## Finding the biaxial strain in the (0001) plane at which TiGeO4 (P312) reaches a target volume per atom

The aim is the biaxial strain in the (0001) plane that brings the volume per atom of TiGeO4 (P312) to 22.54 Å³, within 0.04 Å³. Calculations with SevenNet-l3i5 in SevenNet answer this. The accessible settings are limited to -1, -0.5, 0, +0.5 and +1 %.

The calculation at -1 % comes first and gives 21.96 Å³. The result is too low. It is known that stretching a crystal usually gives it more volume, which points to 0 %. The run at 0 % gives 22.31 Å³.

A straight line through the last two runs reaches the target at about +0.66 %. The nearest available setting, +0.5 %, gives 22.51 Å³. The target of 22.54 Å³ is thus met within tolerance, after three runs.